We seek, among 11 films that contain selenium, a crystal with a surface energy of 0.326 J/m². A deviation of 0.010 J/m² is accepted. Each candidate is calculated separately with PBEsol, using GPAW 26.7.0. The mean nearest-neighbour distance of each candidate is known from earlier calculations. The values are listed below.

| candidate | crystal structure | film | mean nearest-neighbour distance (Å) |
|---|---|---|---|
| ZnCdSeS(11-20) | R3m | 4.1 Å | 2.332 |
| CdSe(110) | zinc blende | 8.6 Å | 2.582 |
| ZnCd3Se2S2(010) | Cm | 6.2 Å | 2.421 |
| ScInSe3(11-20) | P6_3/mmc | 4.3 Å | 2.586 |
| BaSe(001) | rock salt | 16.4 Å | 3.239 |
| Sc2TeSe2(100) | I-4m2 | 8.2 Å | 2.601 |
| Zn2CdSeS2(100) | I-4m2 | 9.9 Å | 2.352 |
| BaTiAg2Se4(010) | I222 | 3.7 Å | 2.536 |
| PdSeS(001) | P2_1/c | 11.6 Å | 2.274 |
| Nb5Se2S2(001) | C2/m | 13.8 Å | 2.528 |
| TeSe5(100) | C2 | 15.8 Å | 2.450 |

For films that contain selenium, earlier results indicate that the mean nearest-neighbour distance and the surface energy tend to move in opposite directions. This informs which candidate to try.

1. First, PdSeS(001) is calculated. Its surface energy is 0.611 J/m².
2. The result lies above the target. We therefore turn to a crystal with a larger mean nearest-neighbour distance: Sc2TeSe2(100), at 2.601 Å. Its value is 0.355 J/m².
3. This is too high. The next candidate should have a larger mean nearest-neighbour distance. We take BaSe(001), with a mean nearest-neighbour distance of 3.239 Å. It gives 0.329 J/m².

With this result the target is met. The search ends here.